Which of the crystals that contain gallium has the wanted band gap

One candidate at a time, PBEsol calculations in SIESTA give the band gap of 12 crystals that contain gallium until one reaches 2.21 eV, within 0.09 eV. These calculations used structures already relaxed with r2SCAN. Each candidate comes with a known mean atomic mass, as follows:

<table>
<tr><th>candidate</th><th>structure</th><th>mean atomic mass (u)</th></tr>
<tr><td>GaCdPd10As2</td><td>Pmmm</td><td>100</td></tr>
<tr><td>Ga3AlN4</td><td>Pm</td><td>37</td></tr>
<tr><td>La2Ga8Co</td><td>P4/mmm</td><td>81</td></tr>
<tr><td>GaAlAs2</td><td>P3m1</td><td>62</td></tr>
<tr><td>GaIn5As6</td><td>P3m1</td><td>91</td></tr>
<tr><td>AlGaInAs3</td><td>P3m1</td><td>73</td></tr>
<tr><td>Al2GaInSb4</td><td>Cm</td><td>91</td></tr>
<tr><td>GaRu3Ge2</td><td>P6/mmm</td><td>86</td></tr>
<tr><td>NbGaO2</td><td>R-3m</td><td>49</td></tr>
<tr><td>HfZn3Ga3</td><td>R-3m</td><td>83</td></tr>
<tr><td>Al2Ga6AsP7</td><td>P3m1</td><td>48</td></tr>
<tr><td>Al5GaP6</td><td>P3m1</td><td>33</td></tr>
</table>

In earlier results on crystals that contain gallium, mean atomic masses and band gaps mostly move in opposite directions: a higher mean atomic mass, a smaller band gap. That guides the choice. The first candidate is Ga3AlN4. Its band gap comes out as 2.49 eV. Too high. A crystal with a higher mean atomic mass comes next: NbGaO2, at 49 u. It gives 0.00 eV. The last result is below the target, so the search moves to a lower mean atomic mass. Al2Ga6AsP7, with 48 u, gives 1.21 eV. No match was found. Given the rule that guided the search and the values found so far, the mean atomic mass of the wanted crystal should fall between 37 u and 48 u. Every untried candidate lies outside that range. The nearest value came from Ga3AlN4, at 2.49 eV.